Calculations with AM05 in SIESTA 5.4.2 were run to find the biaxial strain in the (10-10) plane that brought the mean nearest-neighbour distance of SiC (wurtzite) to 1.9006 Å within 0.0010 Å. No runs could be made outside the settings -1.2, 0, +1.2 and +2.4 %.

At 0 %, the initial run yielded 1.8911 Å. Because stretching a crystal usually moves its atoms apart, and because the value so far was too low, the search continued with +1.2 %. This run gave 1.8963 Å.

By linear estimate from the two latest runs, the target lay near +2.2 %. The next run used +2.4 % and gave 1.9009 Å. That value lay within the tolerance, and the search was closed.